# Mean nearest-neighbour distance of EuCO3 (R3m) as a function of pressure

The question is this. At what pressure does the mean nearest-neighbour distance of EuCO3 (R3m) reach 1.5431 Å, within 0.0010 Å? We answer it with PET-OMat-S calculations in UPET. Runs are only possible at 0, 3, 6 and 12 GPa.

The first run is at 0 GPa. It gives 1.5522 Å. The result so far is too high. Physics gives a guide here: pressure usually brings the atoms closer together. Following it, we choose 3 GPa and obtain 1.5455 Å. That step went the right way but not far enough. We go further, to 12 GPa. This gives 1.5310 Å. The target is now bracketed by 3 GPa and 12 GPa. In between lies 6 GPa. There the value is 1.5392 Å. Settings 3 GPa and 6 GPa sit next to each other. Their results lie either side of 1.5431 Å. Neither falls within the tolerance. The best available is 3 GPa, at 1.5455 Å. Drawing a line between the two results gives about 4.1 GPa.